**Search among crystals of space group R-3m that contain sulfur for a crystal with a set maximum zone-centre phonon frequency without LO shift**

It is to be found which of 13 crystals of space group R-3m that contain sulfur reaches a maximum zone-centre phonon frequency without LO shift of 212.82 cm⁻¹ to within 7.00 cm⁻¹. For this, PET-OMat-S calculations in UPET are run on one candidate at a time. Values of volume per atom from earlier calculations are given below for each candidate.

| candidate | volume per atom (Å³) |
|---|---|
| Cu2SO | 11.76 |
| Pb5SeS4 | 27.63 |
| VSn3S8 | 23.37 |
| MoSn3S8 | 24.33 |
| Hf2Ni3S2 | 14.74 |
| HgPb3S4 | 25.63 |
| AuSbS2 | 21.03 |
| Hg2SeS | 23.09 |
| TlBiS2 | 27.72 |
| Co3Ge2S2 | 13.95 |
| Pb5TeSe2S2 | 29.80 |
| CoCuS2 | 13.84 |
| Ti2Ni3S2 | 13.55 |

In choosing candidates, use is made of earlier results for crystals of space group R-3m that contain sulfur, in which a lower maximum zone-centre phonon frequency without LO shift was mostly found where the volume per atom was larger. A first calculation was made for CoCuS2, giving 295.44 cm⁻¹. The last result lies above the target, which points to a crystal with a larger volume per atom. AuSbS2, at 21.03 Å³, produces 217.88 cm⁻¹. With this result, the crystal sought is identified, and the search is stopped.